**Search for the share of Ge replaced by Sn that gives Si3Ge3N8 (Cc) a target refractive index**

The question is at which share of Ge replaced by Sn the refractive index of Si3Ge3N8 (Cc) reaches 2.161, within 0.006. Calculations with r2SCAN in the unnamed plane-wave code answer it. The set of accessible settings is limited to 0, 33.3, 66.7, 83.3 and 100 %.

At 33.3 %, the first run gives 2.124.

The result lies below the target. The direction of change is not yet known. A second run follows at 66.7 %. It gives 2.164. This matches the target of 2.161 closely enough. The search ends.